### The density of crystals of three elements and the search for a target value

Which of 15 crystals of three elements has a density of 9.1 g/cm³, within 0.2 g/cm³? To find out, the density is calculated with MACE-MPA-0 in MACE for one candidate at a time.

As a guide, the following table lists the known mean atomic mass of each candidate.

| candidate | structure | mean atomic mass (u) |
|---|---|---|
| Ru2SiGe | Pmc2_1 | 75.71 |
| CdTiO3 | R3c | 41.65 |
| Hf3Si3N8 | R-3m | 52.27 |
| Hf2Ge3O10 | C2/m | 48.99 |
| GaAlN2 | Ima2 | 31.18 |
| AlNiCu | Cm | 49.74 |
| NiSnC | half-Heusler | 63.14 |
| AlNiCu2 | F-43m | 53.19 |
| CaBeO2 | I-42d | 20.27 |
| AgBO2 | I-42d | 37.67 |
| TaSbO4 | Cmmm | 61.12 |
| Ta3Mo3C4 | P3m1 | 87.87 |
| Ti2Co3Si4 | P-3m1 | 42.76 |
| Mg4Zn3O7 | C2/m | 28.95 |
| Al2RuB6 | R-3m | 24.43 |

Among crystals of three elements, a higher mean atomic mass mostly goes with a higher density, as earlier results show. This tells us which candidates to try first.

The first candidate is CaBeO2. Its density is 3.2 g/cm³. We are below the target, so a crystal with a higher mean atomic mass comes next. For Ru2SiGe, with 75.71 u, the value is 8.7 g/cm³. This is too low, so the next candidate should have a higher mean atomic mass. We take Ta3Mo3C4, with a mean atomic mass of 87.87 u, and obtain 11.9 g/cm³. At this point the search has come up empty. Read through the rule that steered the search, the results so far suggest that the crystal we want should have a mean atomic mass between 75.71 u and 87.87 u. None of the candidates we have not yet tried has a value in that window. Of all the crystals computed, Ru2SiGe came closest, at 8.7 g/cm³.